Which of the 13 crystals that contain bromine has a maximum zone-centre phonon frequency without LO shift of 319.84 cm⁻¹, to within 20.00 cm⁻¹? Calculations with MACE-MPA-0+D3(BJ) in MACE answer this, taking one candidate at a time. For every candidate the mean atomic mass is available in advance:

```json
[
  {"candidate": "SiPbBr6", "structure": "C2", "mean atomic mass (u)": 89},
  {"candidate": "InCuI2Br2", "structure": "P2/m", "mean atomic mass (u)": 99},
  {"candidate": "K2ZnH2Br2", "structure": "P4/mmm", "mean atomic mass (u)": 44},
  {"candidate": "LiBrO3", "structure": "R3m", "mean atomic mass (u)": 27},
  {"candidate": "Sb4AsTe4Br", "structure": "Cm", "mean atomic mass (u)": 115},
  {"candidate": "In2IBrO2", "structure": "P4mm", "mean atomic mass (u)": 78},
  {"candidate": "SrHgPBr", "structure": "Pmm2", "mean atomic mass (u)": 100},
  {"candidate": "Cs2Sn2I3Br3", "structure": "Pmmm", "mean atomic mass (u)": 112},
  {"candidate": "Sb2AsBr2Cl", "structure": "Pmn2_1", "mean atomic mass (u)": 86},
  {"candidate": "SrSnBr4", "structure": "P4/nmm", "mean atomic mass (u)": 88},
  {"candidate": "LiBiBr2Cl2", "structure": "Cmmm", "mean atomic mass (u)": 74},
  {"candidate": "LiInI2Br2", "structure": "P2/m", "mean atomic mass (u)": 89},
  {"candidate": "CuAsBr4", "structure": "C2/m", "mean atomic mass (u)": 76}
]
```

Earlier results for crystals that contain bromine show that those with a higher mean atomic mass mostly have a lower maximum zone-centre phonon frequency without LO shift. This guides the choice of the next candidate.

K2ZnH2Br2 is calculated first. Its maximum zone-centre phonon frequency without LO shift is 931.08 cm⁻¹. The result exceeds the target. The next candidate has a higher mean atomic mass: Cs2Sn2I3Br3 (112 u), giving 122.04 cm⁻¹. From a straight line through the two latest results, the mean atomic mass sought is about 95 u, so InCuI2Br2, whose mean atomic mass of 99 u is nearest among those remaining, is calculated next. It gives 203.29 cm⁻¹. A straight line through the last two results puts the target at a mean atomic mass of about 80 u. Of the crystals left, In2IBrO2 comes nearest, with 78 u, and gives 522.38 cm⁻¹. Since the value lies above the target, SiPbBr6 is chosen for its higher mean atomic mass of 89 u. It yields 324.02 cm⁻¹. This crystal is the one sought, and the search ends after five runs.